Searching crystals that contain hafnium for a target band gap

Which of these 10 crystals that contain hafnium has a band gap of 2.59 eV, within 0.10 eV? I calculated the band gap with LDA in VASP, one candidate at a time. Earlier calculations already give the mean nearest-neighbour distance for all candidates. Here they are:

```json
[
  {"candidate": "Zr2HfTiO8", "structure": "P1", "mean nearest-neighbour distance (Å)": 2.0048},
  {"candidate": "HfVO4", "structure": "P-4m2", "mean nearest-neighbour distance (Å)": 1.9685},
  {"candidate": "Zr2HfTiO8", "structure": "Immm", "mean nearest-neighbour distance (Å)": 1.9976},
  {"candidate": "LuHf2NbO8", "structure": "Cmm2", "mean nearest-neighbour distance (Å)": 2.0106},
  {"candidate": "Hf3GeSn4N8", "structure": "Pm", "mean nearest-neighbour distance (Å)": 2.0152},
  {"candidate": "ZrHfN2", "structure": "P-3m1", "mean nearest-neighbour distance (Å)": 2.2433},
  {"candidate": "ZrHfNb2W2", "structure": "Pmma", "mean nearest-neighbour distance (Å)": 2.8233},
  {"candidate": "HfTiSi3Ge", "structure": "C2", "mean nearest-neighbour distance (Å)": 2.5808},
  {"candidate": "Mg2HfTiO6", "structure": "Fm-3m", "mean nearest-neighbour distance (Å)": 2.0754},
  {"candidate": "HfVSi2", "structure": "Pmmm", "mean nearest-neighbour distance (Å)": 2.6131}
]
```

I chose the next candidate using a trend from earlier results for crystals that contain hafnium: where the mean nearest-neighbour distance is larger, the band gap is mostly smaller. First candidate: Mg2HfTiO6, with 1.21 eV. That is too low, so next is a crystal with a smaller mean nearest-neighbour distance: Zr2HfTiO8 (Immm), with 1.9976 Å. It gives 2.56 eV. That is close enough to 2.59 eV, so the search ends with this crystal.